### On the biaxial strain in the (0001) plane required for a given volume per atom of Ti (hcp)

The task is to find the biaxial strain in the (0001) plane at which the volume per atom of Ti (hcp) reaches 18.391 Å³, within 0.010 Å³. This is answered by calculations with GFN1-xTB in tblite 0.8.0. A run may be performed at each of the settings 0, +0.5, +1 and +1.5 %, but at no other setting.

The search begins at +1.5 %, where the result is 18.591 Å³.

With the value too high, the choice of the next setting follows from physics: stretching a crystal usually gives it more volume. The run at +1 % gives 18.490 Å³.

Taking the last two runs and assuming a straight line, the target is expected near +0.51 %. The nearest possible setting is +0.5 %, and it gives 18.395 Å³.

This is within the tolerance, and the search ends here.